At which biaxial strain in its plane does the ionisation energy of PtSnSe4 (single layer) reach 5.77 eV, within 0.02 eV? r2SCAN calculations in GPAW are used to find out. The calculations start from structures that had already been relaxed with PBE. No settings other than -3, -1.5, 0, +1.5 and +3 % can be run.

At 0 %, the first calculation yields 5.83 eV. The value is above the target. To see the direction of change, the next run is at -1.5 %, which gives 5.72 eV. No available setting reaches the target of 5.77 eV within the tolerance. The target lies between the results at the neighbouring settings -1.5 % and 0 %, but neither is close enough. The closest is -1.5 %, with 5.72 eV. A straight line between the two results reaches 5.77 eV at about -0.8 %.